The question was at which biaxial strain in the (001) plane the mean nearest-neighbour distance of ZrTiGe2 (Amm2) comes to 2.62 Å, within 0.01 Å. We answered it with LDA calculations in GPAW 26.7.0. No setting other than -2, -1, 0, +1 and +2 % is accessible to the calculations.

The first run, at +1 %, gave 2.64 Å.

So far the result is too high. It is known that stretching a crystal usually moves its atoms apart. The search therefore moves to −1 %. There the value is 2.59 Å.

The last two runs define a straight line that meets the target at roughly +0.2 %. The nearest setting we could use was 0 %, and it gave 2.62 Å.

This lies within the tolerance of the target value. No further runs are needed.

The table that follows reports each run in the order of calculation.

```
strain (%),mean nearest-neighbour distance (Å)
1,2.64
-1,2.59
0,2.62
```